The question for PdPtTe4 (P2/m) is at which biaxial strain in the (001) plane its volume per atom reaches 24.590 Å³, within 0.060 Å³. We are answering it with PBEsol calculations in VASP. The available settings are -1, 0, +1 and +2 %, and nothing in between can be run.

The first run, at 0 %, gives 24.089 Å³. So far the result is too low. Since stretching a crystal usually gives it more volume, we moved to +2 % next, and that gave 24.702 Å³. Between 0 % and +2 % the value crosses the target, so +1 % was next. It gives 24.398 Å³. Between the neighbouring settings +1 % and +2 % lies the target of 24.590 Å³, and neither result lands within the tolerance. The nearest is +2 % at 24.702 Å³. For reference, a straight line through both results hits 24.590 Å³ at about +1.6 %.

The runs above are summed up in the table that follows, in the order we ran them.

```
strain (%)  volume per atom (Å³)
0                         24.089
2                         24.702
1                         24.398
```